### LaCd (CsCl type): finding the right share of La replaced by Y for a target density

Here's the question. At what share of La replaced by Y does the density of LaCd (CsCl type) reach 6.90 g/cm³, within 0.02 g/cm³? We answer it with r2SCAN calculations in VASP 6.6.1. The choices are 0, 33.3, 66.7 and 100 %. Those are the only settings we can run.

Start with 100 %. It comes out at 6.41 g/cm³.
Too low at the extreme setting. So we can drop that end and look only the other way. 33.3 % is next. The result is 6.70 g/cm³.
That step went the right way, but not far enough. So we go further, to 0 %. We get 6.89 g/cm³.
This one is within the tolerance. So we are finished. It took three runs.